Which pressure puts the lattice parameter a of BaSnSO2 (P4/mmm) at 4.157 Å, allowing 0.004 Å either way? Runs with PBEsol in VASP provide the answer. Runs were possible at a fixed set of values, namely 0, 2, 4 and 8 GPa.

The first run, at 0 GPa, gives 4.238 Å. So far the value is too high. Physics tells us that pressure usually shortens the lattice parameters. That points the search toward 4 GPa. The run there gives 4.194 Å. Drawing a straight line through the last two results points to about 7.4 GPa. The closest setting we can use is 8 GPa. It gives 4.156 Å. That counts as a match for 4.157 Å. The search stops after three runs.

All of the calculations described so far appear below. They are listed in the order they were run.

```
pressure (GPa),a (Å)
0,4.238
4,4.194
8,4.156
```